We want to find the pressure at which Hg2BrN (R3m) has a volume per atom of 21.56 Å³, to within 0.20 Å³, using PBE+D4 in CP2K 2026.2. Only the settings 0, 2, 4 and 8 GPa are available for runs, so the search is limited to these.

The search begins at 0 GPa, where the value is 24.43 Å³. Our current value is too high. Physics points the way here: pressure lowers the volume per atom. Following that, we moved to 2 GPa and obtained 23.38 Å³. A linear estimate based on the last two runs suggests about 5.5 GPa, so the next run is at 4 GPa, which comes out at 22.60 Å³. Drawing a straight line through the last two results puts the target near 6.7 GPa, so we run at 8 GPa, the closest setting available, and get 21.43 Å³. With that, the result sits within the tolerance of the target, and the search closes after four runs.